Among 11 crystals of space group I-4, a crystal with a band gap of 0.8 eV, within 0.1 eV, was sought. Candidates were calculated one after another with LDA in GPAW. Before these calculations, all structures had been relaxed using PBE.

The candidates and their known values of mean atomic mass were as follows.

| candidate | mean atomic mass (u) |
|---|---|
| Si5GeN8 | 23.22 |
| ZrHfSi2O8 | 37.82 |
| ZnGa2Te4 | 102.18 |
| InPS4 | 45.67 |
| SiCO4 | 17.35 |
| LiPbBO4 | 41.28 |
| HfSi4GeN8 | 33.97 |
| LiLaZrHfO6 | 51.16 |
| Ga2HgTe4 | 121.49 |
| K2CdSiSe4 | 66.82 |
| AlIn4Sb5 | 109.51 |

Earlier results for crystals of space group I-4 had shown that those with a higher mean atomic mass mostly had a smaller band gap. This guided the choice of candidates. AlIn4Sb5 was calculated first and gave 0.0 eV. This was too low, so a crystal with a lower mean atomic mass came next: ZnGa2Te4, with 102.18 u. It gave 0.9 eV. This crystal was the one sought, and no further candidates were examined.